At which biaxial strain in the (001) plane does the density of MnCoNi2 (Pmmm) reach 8.67 g/cm³, within 0.01 g/cm³? We answer this with PBE calculations in VASP 6.6.1. Calculations are available only at -2.4, -1.6, -0.8 and 0 %.

The first run, at 0 %, gives 8.38 g/cm³. The value is too low. Since stretching a crystal usually lowers its density, the next setting is −1.6 %, which gives 8.57 g/cm³. The linear estimate is about −2.44 %. Its nearest available setting, −2.4 %, returns 8.67 g/cm³. The result lies within tolerance, so the search stops after three runs.